The biaxial strain in the (001) plane at which the density of SbTe4 (P4/mcc) attains 6.71 g/cm³, within 0.01 g/cm³, was located by means of PBEsol calculations in VASP. Runs are available at 0, +0.8, +1.6 and +2.4 % and at no other settings.

At 0 %, the initial run gave a value of 6.82 g/cm³. The current result was too high, and given that stretching a crystal usually lowers its density, the appropriate next setting was +1.6 %. This run returned 6.71 g/cm³. The result is within the tolerance, and no further runs were needed. In total the search took two runs.